The question is at which shear strain between [001] and [010] the mean nearest-neighbour distance of Zr3CN2 (C2/m) reaches 2.2843 Å, within 0.0010 Å. Calculations with MACE-MPA-0 in MACE answer it. Runs are available only at 0, +1.8, +3.6 and +5.4 %.

The first run, at 0 %, gives 2.3029 Å. The starting setting was the most extreme one available. Its value exceeded the target. Settings on the far side do not exist, so the search moved the other way. With +1.8 %, the value is 2.2944 Å.

A straight line through the last two results meets the target near +3.9 %. The run at +3.6 % gives 2.2838 Å. This value lies close enough to the target of 2.2843 Å. The search is complete.